Aim: to find the biaxial strain in the (0001) plane at which the density of states at the Fermi level of Ag5As (R32) reaches 0.35 states/eV per atom, within 0.01 states/eV per atom. Method: PBEsol calculations in VASP. No setting other than -1.6, -0.8, 0, +0.8 and +1.6 % can be used in the runs.

Starting at 0 %, the calculation yields 0.26 states/eV per atom.

Too low. To learn which direction raises it, the next run is at -1.6 %, which gives 0.35 states/eV per atom.

This is within the tolerance, and the search ends.